Our task is to find a crystal. It should have a net spin moment per atom of 1.016 μB, within 0.040 μB. The candidates are 11 crystals that contain bismuth, and we calculate them one by one with PBE in SIESTA.

For each candidate, the mean nearest-neighbour distance has been calculated before. These values are collected below.

| candidate | structure | mean nearest-neighbour distance (Å) |
|---|---|---|
| Mg2VBiN4 | I-4m2 | 2.174 |
| SrCaMn2Bi4 | P4mm | 3.118 |
| AlRuBi2O6 | P4/mmm | 2.081 |
| Sc2TiBiO6 | R3 | 2.061 |
| SrCaFe2Bi4 | P4mm | 3.047 |
| TiFe2BiO6 | R3 | 2.004 |
| Fe3Bi3S8 | R-3m | 2.449 |
| BiFeO3 | R3c | 2.079 |
| LaFeBi2O6 | R3 | 2.177 |
| SrCaCr2Bi4 | P4mm | 3.137 |
| CaFeCoBi2 | I-4m2 | 2.842 |

Here is a useful pattern from earlier results. Among crystals that contain bismuth, the net spin moment per atom is mostly larger when the mean nearest-neighbour distance is larger. This guides the search.

Our first choice is Fe3Bi3S8. For it we obtain 0.923 μB.

The result is below what we want. We turn to CaFeCoBi2, which has a larger mean nearest-neighbour distance of 2.842 Å. Its calculation gives 0.936 μB.

This result is too low. So we pick a crystal with a larger mean nearest-neighbour distance. We choose SrCaFe2Bi4, whose mean nearest-neighbour distance is 3.047 Å. It gives 0.756 μB.

With SrCaFe2Bi4, we got further from the target. The rule of thumb did not work here. Other things besides the mean nearest-neighbour distance matter. The search goes on. Since the value is too low, we choose SrCaCr2Bi4, whose mean nearest-neighbour distance is larger at 3.137 Å. The result is 0.982 μB.

This crystal fits. The search is over.